Search across 13 nitrogen-doped crystals that contain oxygen. Target substitution energy: 4.991 eV ± 0.100 eV. Each candidate is run with PBEsol in the unnamed code.

Change in volume per atom of the candidates, from earlier calculations:

```
candidate	crystal structure	defect	change in volume (%)
HfGeO4	I4_1/a	N-doped, cell of 24 atoms	0.8
SrRuO3	Imma	N-doped, cell of 30 atoms	0.0
Ba2ZrSnO6	P4/mmm	N-doped, cell of 40 atoms	0.6
InGaZnO4	R3m	N-doped, cell of 28 atoms	0.5
HfTiO4	P2_1/m	N-doped, cell of 48 atoms	0.3
Ga2CO	R3m	N-doped, cell of 28 atoms	-0.7
TaSbO5	Pm	N-doped, cell of 28 atoms	0.3
Mg3Zn2O5	R-3m	N-doped, cell of 40 atoms	0.3
Zn4SiSnO8	F-43m	N-doped, cell of 56 atoms	0.0
LuScSi2O7	C2	N-doped, cell of 33 atoms	0.5
Ni3O8	R-3	N-doped, cell of 33 atoms	-0.7
CaSeO4	I4_1/a	N-doped, cell of 24 atoms	0.9
MgVO3	Cmcm	N-doped, cell of 40 atoms	0.0
```

Guide for the selection: in earlier results for nitrogen-doped crystals that contain oxygen, changes in volume per atom and substitution energies mostly rise together.

The first crystal calculated is N-doped MgVO3, with a substitution energy of 3.149 eV.

This lies below the target. A crystal with a larger change in volume per atom is tried next: N-doped Ba2ZrSnO6, at 0.6 %. The result is 5.288 eV.

This is too high, so a crystal with a smaller change in volume per atom comes next: N-doped InGaZnO4, whose change in volume per atom is 0.5 %. It gives 4.999 eV.

This crystal meets the target within tolerance. The search stops here.